**Tuning the strain normal to the plane of SiGeSn2 (Pmm2) by biaxial strain in the (001) plane**

We search for the biaxial strain in the (001) plane that brings the strain normal to the plane of SiGeSn2 (Pmm2) to -1.303 %, with a tolerance of 0.300 %. Each run uses GFN1-xTB in tblite. Only the settings -2, -1, +1 and +2 % are available for runs.

The search begins at -2 %, with a result of 2.704 %.

So far the result is too high. We know that a crystal that is stretched in a plane usually gets thinner across it. This points to -1 % as the next setting, which gives 1.361 %.

The last two runs define a line that meets the target near +1.0 %. Running at +1 %, the nearest setting, gives -1.367 %.

The value is close enough to the target, so the search ends after three runs.